Search over strain along [1-100] under uniaxial stress for a target mean nearest-neighbour distance in Hf5CN4 (R-3m)

The question is at which strain along [1-100] under uniaxial stress the mean nearest-neighbour distance of Hf5CN4 (R-3m) reaches 2.2540 Å, within 0.0007 Å. Calculations with PBE in VASP 6.6.1 answer it. Runs are available only at -1.5, -0.75, 0, +0.75 and +1.5 %.

Starting at -0.75 %, the calculation gives 2.2608 Å. So far the result is too high. Because stretching a crystal usually moves its atoms apart, the search moved to -1.5 %. That run gave 2.2537 Å. No further runs are needed. The tolerance is met.